### Choosing the biaxial strain in the (001) plane for a desired strain normal to the plane in ZrPtSi (Pnma)

This section determines the biaxial strain in the (001) plane for which ZrPtSi (Pnma) attains a strain normal to the plane of 1.2 %, to within 0.2 %, using MACE-MPA-0 calculations in MACE 0.3.16. Runs can be carried out only at -3, -1.5, +1.5 and +3 %, so the answer has to be found among these settings.

The search begins at −3 %, where the result is 2.7 %. A crystal that is stretched in a plane usually gets thinner across it, as is known from physics. With the current value too high, this fixes the side on which the next setting lies, and +1.5 % was therefore run. Its result was −1.2 %. The last two runs define a straight line that crosses the target at about −1.3 %. Of the available settings, −1.5 % is closest, and it yields 1.3 %. This result lies close enough to the target, so no further runs are needed.